A screen of crystals of three elements for a chosen effective electron mass

Among 11 crystals of three elements, we look for an effective electron mass of 1.09 mₑ within 0.01 mₑ. Candidates are run one after another with RPBE in GPAW.

Known values of the band gap, taken from earlier calculations, are given for all candidates in the table.

```
candidate         structure  band gap (eV)
Al2AsP                  R3m            1.5
AlInP2                P-4m2            1.5
LiZnAs         half-Heusler            0.5
MgZn3Te4              P-43m            1.3
RbCdF3     cubic perovskite            3.2
ZrHf3O8               P-4m2            4.3
Al2AsP                 Ima2            1.4
MgTiO3     cubic perovskite            1.7
Al5InP6                P3m1            1.3
CdZnS2                P-4m2            1.4
TiGeO3     cubic perovskite            2.0
```

Among crystals of three elements, a larger band gap has mostly gone with a larger effective electron mass in earlier results, and the search uses this as a guide. A first run on AlInP2 yields 0.14 mₑ. The value lies below the target. Next is ZrHf3O8, whose band gap of 4.3 eV is larger, and it gives 1.08 mₑ. This crystal is the one sought, so the search ends after two runs.